**AlCuPt2 (P4/mmm): solving for the biaxial strain in the (100) plane at a given strain normal to the plane**

Target: a strain normal to the plane of 1.04 % for AlCuPt2 (P4/mmm), give or take 0.10 %. The setting to find is the biaxial strain in the (100) plane. Calculations are done with PBE in CP2K. The available settings are -1, -0.5, +0.5 and +1 %. There are no runs at any other setting.

At +1 %, the result is -1.01 %. Current value: too low. The physics says that a crystal that is stretched in a plane usually gets thinner across it, so the next setting is -0.5 %, and it yields 0.51 %. A straight line through the last two runs reaches the target at about -1.02 %. The nearest available setting is -1 %, which gives 1.00 %. So -1 % is the answer, with 1.00 %. We needed three runs.